# Dependence of the mean nearest-neighbour distance of LiAlO2 (P4_12_12) on thickness of a film with (001) faces, with a search for a set value

The aim is to find the thickness of a film with (001) faces that brings the mean nearest-neighbour distance of LiAlO2 (P4_12_12) to 1.771 Å within 0.002 Å, using PET-MAD-S 1.6 calculations performed in UPET. The available runs are restricted to the settings 4.7, 7.8, 11 and 14.1 Å.

The first run, at 11 Å, gives 1.764 Å. The value is too low, but one run alone does not indicate the direction of change, so a second run follows at 4.7 Å, giving 1.728 Å.

The direction of the last step was wrong. A run at 14.1 Å, on the other side, gives 1.771 Å. With this result the target of 1.771 Å is met within the tolerance, and the search ends.